Searching films that contain gallium for a given ionisation energy

Out of 14 films that contain gallium, we want the one with an ionisation energy of 6.32 eV, within 0.04 eV. Candidates are calculated in turn with PBE, using the unnamed plane-wave code.

For each candidate, the band gap is already known from earlier calculations, as listed here.

```
candidate,crystal structure,film,band gap (eV)
GaInSe3(11-20),R3c,3.4 Å,0.62
LaGaO3(11-20),R-3c,8.4 Å,2.58
AlGa2As2P(11-20),P3m1,8.0 Å,1.18
AlGaIn3As3N2(010),Cm,7.8 Å,0.73
AlGa4P5(100),Imm2,5.8 Å,0.53
LiGaTe2(11-20),R3m,19.8 Å,0.28
Ga5In10As11P4(11-20),–,"11 Å, P at the surface",0.67
Al2Ga3AsP4(11-20),R3m,3.9 Å,1.98
AlGaIn2N4(11-20),P3m1,8.4 Å,0.79
Ga4SbAs2P(010),Cm,6.2 Å,0.30
GaAlP2(11-20),P3m1,11.7 Å,1.52
AgGaS2(110),I-42d,4.1 Å,2.43
Ga3SbAs2(11-20),P3m1,10.4 Å,0.68
Ga2Ag2TeS3(110),–,"8 Å, Te at the surface",1.67
```

For films that contain gallium, earlier results point to a pattern: when the band gap is larger, the ionisation energy is mostly higher as well. We choose candidates with that in mind.

First up is AlGaIn2N4(11-20), which gives 5.31 eV. The result falls short, so we pick AgGaS2(110), whose band gap is larger at 2.43 eV. We get 6.29 eV. That is close enough to 6.32 eV. This crystal is the answer, and the search took two runs.